### How the thickness of a hydrogen-capped film with (110) faces was adjusted to set the minimum direct gap of SnC (zinc blende)

In this example we wanted to know at which thickness of a hydrogen-capped film with (110) faces the minimum direct gap of SnC (zinc blende) reached 3.3 eV, within 0.1 eV. We answered this with PBE calculations in VASP. We restricted ourselves to 3.6, 5.4, 7.2 and 9 Å, because no calculations could be carried out at any other setting.

As a starting point we chose 7.2 Å. The result was 2.0 eV. That was too low. To learn which way the value changed, we ran a second calculation at 5.4 Å, which gave 2.5 eV. That step was in the right direction but too short, so we continued to 3.6 Å. It gave 3.3 eV. That was close enough, and the search ended here.